A target effective hole mass among crystals of three elements

The goal is to find, among 16 crystals of three elements, one with an effective hole mass of 0.88 mₑ to within 0.08 mₑ. We compute the effective hole mass candidate by candidate, using PBE in Quantum ESPRESSO. Just so it's clear where the structures come from, they had been relaxed with PBEsol beforehand, not with the method used for these values. The table below lists the minimum direct gap of each candidate, known from earlier calculations.

| candidate | minimum direct gap (eV) |
|---|---|
| Zn2TeSe (P3m1) | 0.559 |
| Ti3SiO8 (P2/m) | 1.546 |
| RbIF2 (R-3m) | 2.672 |
| Mg6AsP3 (R-3m) | 0.707 |
| TiSnC2 (P-4m2) | 1.524 |
| YScN2 (P3m1) | 1.909 |
| Sc2AlN3 (C2/m) | 1.294 |
| Si4GeSn (Imm2) | 0.304 |
| Mg4TeSe3 (P3m1) | 1.717 |
| HfPtSi (half-Heusler) | 2.188 |
| Al2InSb3 (P3m1) | 0.678 |
| Ga2InP3 (I-4m2) | 1.224 |
| Al4SeS3 (Pm) | 1.944 |
| HfGeO4 (P-42_1m) | 2.636 |
| YNbO4 (Cmmm) | 2.527 |
| In2Ge2O7 (C2/m) | 2.101 |

Here is what guides the choice: among crystals of three elements, a larger minimum direct gap mostly goes with a larger effective hole mass, going by earlier results. We start with Sc2AlN3, whose effective hole mass comes out as 0.43 mₑ. Below the target. Next is Mg4TeSe3, whose minimum direct gap is larger at 1.717 eV, giving 0.51 mₑ. The result lies below the target. The next candidate therefore has a larger minimum direct gap, namely In2Ge2O7 at 2.101 eV, and gives 1.28 mₑ. A straight line through the last two results puts the target at a minimum direct gap of about 1.902 eV. Of the candidates left, YScN2 is nearest, at 1.909 eV, and gives 0.45 mₑ. From a straight line through the last two results, we'd want a minimum direct gap around 2.008 eV. That points to Al4SeS3 (1.944 eV), with a result of 0.88 mₑ. This is the crystal that meets 0.88 mₑ, and we stop.